# Matching a desired longitudinal speed of sound across crystals that contain zinc

Among 16 crystals that contain zinc, we searched for one with a longitudinal speed of sound of 3.652 km/s, within 0.100 km/s, calculating one candidate at a time with MACE 0.3.16 at the MACE-MPA-0 level.

The mean atomic mass of each candidate, which was already known, is listed in the following table.

```json
[
  {"candidate": "Li2ZnSnS4", "structure": "I-4", "mean atomic mass (u)": 40.78},
  {"candidate": "ZnAl6In3", "structure": "P1", "mean atomic mass (u)": 57.17},
  {"candidate": "ZnAg2SnS4", "structure": "Aem2", "mean atomic mass (u)": 66.01},
  {"candidate": "Li2ZnSnS4", "structure": "Pmn2_1", "mean atomic mass (u)": 40.78},
  {"candidate": "Mg2ZnCdW4O16", "structure": "C2", "mean atomic mass (u)": 50.74},
  {"candidate": "MgZnGe2O6", "structure": "Cm", "mean atomic mass (u)": 33.09},
  {"candidate": "Mg2ZnHgO4", "structure": "P4mm", "mean atomic mass (u)": 47.32},
  {"candidate": "ZnHg2Se2S", "structure": "Cm", "mean atomic mass (u)": 109.43},
  {"candidate": "CeZnCu", "structure": "Imm2", "mean atomic mass (u)": 89.68},
  {"candidate": "ZnO", "structure": "zinc blende", "mean atomic mass (u)": 40.69},
  {"candidate": "ZnCdO2", "structure": "Cmmm", "mean atomic mass (u)": 52.45},
  {"candidate": "ZnInNiBi", "structure": "P3m1", "mean atomic mass (u)": 111.97},
  {"candidate": "Zn2CdSe2S", "structure": "P1", "mean atomic mass (u)": 72.20},
  {"candidate": "Zn3CdSe2S2", "structure": "Cmm2", "mean atomic mass (u)": 66.33},
  {"candidate": "MgZn2CdO4", "structure": "P3m1", "mean atomic mass (u)": 41.43},
  {"candidate": "Zn8TeSe3S4", "structure": "P3m1", "mean atomic mass (u)": 63.49}
]
```

For crystals that contain zinc, earlier results indicate that the longitudinal speed of sound is mostly lower where the mean atomic mass is higher. We use this to guide the choice.

The first candidate is MgZn2CdO4, with a calculated longitudinal speed of sound of 5.468 km/s.

Being too high, this led us to a candidate with a higher mean atomic mass, namely CeZnCu (89.68 u), for which the calculation gives 3.601 km/s.

This matches the target of 3.652 km/s within the tolerance, so this crystal is the one in question.